# Searching crystals of space group Pm for a crystal of given formation energy

Among 8 crystals of space group Pm, find one with a formation energy of -0.40 eV/atom (tolerance 0.01 eV/atom). Calculations: PBE in VASP 6.6.1, one candidate per run.

Here are the candidates with their mean nearest-neighbour distance, taken from earlier calculations:

```
candidate    mean nearest-neighbour distance (Å)
CuAg11Sn4                                 2.9393
Na2AsH2I                                  2.2082
Au2PTe3I2                                 2.8191
Nb3WSi4                                   2.5370
Al2SbP                                    2.4655
Cd3Pt3SnSb                                2.7265
CoNi3Si2Ge2                               2.3085
In2Ag5AuO4                                2.1126
```

The choice uses a trend from earlier results for crystals of space group Pm: where the mean nearest-neighbour distance is larger, the formation energy is mostly higher too.

I started with Al2SbP. Its formation energy comes out as -0.34 eV/atom.

Above the target. A smaller mean nearest-neighbour distance is tried with Na2AsH2I (2.2082 Å), which gives -0.44 eV/atom.

A linear estimate from the last two points gives a mean nearest-neighbour distance of about 2.3111 Å. CoNi3Si2Ge2 (2.3085 Å) is nearest and gives -0.40 eV/atom.

This crystal fits, so the search stops.